Which of the crystals that contain silicon reaches the wanted transverse speed of sound?

Which of 9 crystals that contain silicon has a transverse speed of sound of 3.147 km/s, within 0.050 km/s? We calculate the transverse speed of sound one candidate at a time with SevenNet-l3i5 in SevenNet. We start from the mean atomic mass, already known for all candidates:

| candidate | structure | mean atomic mass (u) |
|---|---|---|
| Ni2RuSi6 | I4/mmm | 43 |
| Ni3Pd3Si2Ge | P-6 | 69 |
| CdNi2Si | P6_3/mmc | 64 |
| W2MoSi6 | C222 | 70 |
| Mg2SiGeO6 | Cm | 25 |
| TaVSiC | R3m | 68 |
| Hf5SiN8 | R-3m | 74 |
| ZrHfSiGeO8 | I-4 | 42 |
| Zn2Si2GeO8 | C2/m | 30 |

Among crystals that contain silicon, a higher mean atomic mass mostly goes with a lower transverse speed of sound, according to earlier results. This guides which candidate we try. For Ni3Pd3Si2Ge, the first candidate, we get 2.217 km/s. Since the value is too low, we try Ni2RuSi6, which has a lower mean atomic mass (43 u). It gives 2.263 km/s. This is too low, so we move to a crystal with a lower mean atomic mass: Mg2SiGeO6, with 25 u. It gives 4.285 km/s. Fitting a straight line to the last two results gives about 35 u for the mean atomic mass. The closest candidate left is Zn2Si2GeO8 (30 u), which yields 3.115 km/s. This crystal matches the target of 3.147 km/s, and the search ends.